## Which of the films with (001) faces has the wanted electron affinity

Target: an electron affinity of 2.00 eV, within 0.20 eV. The candidates are 16 films with (001) faces. We run r2SCAN calculations in VASP 6.6.1, one crystal after another. We did not relax the structures again here. They had already been relaxed with PBEsol.

We already have band gaps for all candidates from earlier calculations. They are listed below.

```json
[
  {"candidate": "CaTiO3(001)", "crystal structure": "Pnma", "film": "8.0 Å", "band gap (eV)": 2.710},
  {"candidate": "Ge3Sn2O10(001)", "crystal structure": "–", "film": "7 Å, Sn at the surface", "band gap (eV)": 0.601},
  {"candidate": "OsSe2(001)", "crystal structure": "Pa-3", "film": "11.9 Å", "band gap (eV)": 0.260},
  {"candidate": "CaSe(001)", "crystal structure": "rock salt", "film": "14.7 Å", "band gap (eV)": 2.548},
  {"candidate": "BaH2(001)", "crystal structure": "Pnma", "film": "7.8 Å", "band gap (eV)": 3.097},
  {"candidate": "Mg2ZnO3(001)", "crystal structure": "I4/mmm", "film": "19.0 Å", "band gap (eV)": 2.825},
  {"candidate": "PtSb2(001)", "crystal structure": "Pa-3", "film": "12.9 Å", "band gap (eV)": 0.186},
  {"candidate": "Si3Ge(001)", "crystal structure": "P2/m", "film": "6.7 Å, H-capped", "band gap (eV)": 1.273},
  {"candidate": "SnO2(001)", "crystal structure": "rutile", "film": "4.8 Å", "band gap (eV)": 0.886},
  {"candidate": "SiO2(001)", "crystal structure": "rutile", "film": "4.0 Å", "band gap (eV)": 2.707},
  {"candidate": "Rh4BiAs3Te4(001)", "crystal structure": "–", "film": "12 Å, Bi at the surface", "band gap (eV)": 0.180},
  {"candidate": "CdSb(001)", "crystal structure": "Pbca", "film": "8.5 Å", "band gap (eV)": 0.884},
  {"candidate": "SrS(001)", "crystal structure": "rock salt", "film": "12.0 Å", "band gap (eV)": 2.878},
  {"candidate": "KCl(001)", "crystal structure": "rock salt", "film": "12.5 Å", "band gap (eV)": 5.813},
  {"candidate": "SiGeO4(001)", "crystal structure": "P-42_1m", "film": "5.6 Å", "band gap (eV)": 3.497},
  {"candidate": "Si(001)", "crystal structure": "diamond", "film": "5.4 Å, H-capped", "band gap (eV)": 2.258}
]
```

Earlier results for films with (001) faces show a trend. Those with a larger band gap mostly have a smaller electron affinity. We use this to guide the choice.

For CaSe(001), the first candidate, we get 2.43 eV. Since the value is too high, we look for a larger band gap. SrS(001) has 2.878 eV. It gives 1.86 eV. The result is close enough to the target. So this crystal is the one we wanted.